In6Se7 (P2_1/m): setting the lattice parameter c by pressure

The question is which pressure brings the lattice parameter c of In6Se7 (P2_1/m) to 16.9449 Å, within 0.0200 Å. Calculations with LDA in CP2K 2026.2 answer it. The available settings are 0, 1, 2 and 3 GPa. No others can be run.

At 2 GPa, the first result is 17.0580 Å.

The value so far is too high. It is known that pressure usually shortens the lattice parameters. This points to 3 GPa. The run there gave 16.9455 Å. This is close enough to 16.9449 Å. The search is complete.